At which pressure does the mean nearest-neighbour distance of Al2Ga6TeSe7 (P3m1) reach 2.429 Å, within 0.003 Å? Calculations with r2SCAN+D3(BJ) in GPAW answer this. Calculations are available only at 0, 2, 4 and 8 GPa.

At 0 GPa, the first result is 2.464 Å. So far the value was too high. The search moved to 2 GPa because pressure usually brings the atoms closer together. This run gave 2.445 Å. A straight line through the last two runs reaches the target at about 3.7 GPa. The nearest available setting is 4 GPa. It gives 2.429 Å. This is close enough to the target. The search took three runs in all.